The question is which of 10 crystals with the zinc-blende structure has a minimum direct gap of 2.4 eV, within 0.3 eV. I calculate the minimum direct gap with HSE06@PBE in GPAW 26.7.0, one candidate at a time. Structural relaxation was done separately, with PBEsol, before the calculations reported here. Known values of the mean atomic mass for all candidates:

```
candidate  mean atomic mass (u)
SiSn                      73.40
MgS                       28.18
GaN                       41.87
BeO                       12.51
BN                        12.41
ZnO                       40.69
NaBr                      51.45
PbSe                     143.09
ZnSe                      72.18
AlN                       20.49
```

Earlier results for crystals with the zinc-blende structure show that those with a higher mean atomic mass mostly have a smaller minimum direct gap. This relation guides the choice among the candidates. Starting with PbSe, I obtain a minimum direct gap of 1.6 eV. Since the result is below the target, I picked a crystal with a lower mean atomic mass: SiSn, at 73.40 u. It gives 1.3 eV. With SiSn the result moved away from the target. So mean atomic mass alone does not settle it, and I continue. Since the result is below the target, I picked a crystal with a lower mean atomic mass: NaBr, at 51.45 u. It gives 5.4 eV. A straight line through the last two points gives a target mean atomic mass of roughly 67.51 u. Among those left, ZnSe is closest at 72.18 u, and its result is 2.4 eV. This is the crystal I was looking for, so the search ends here.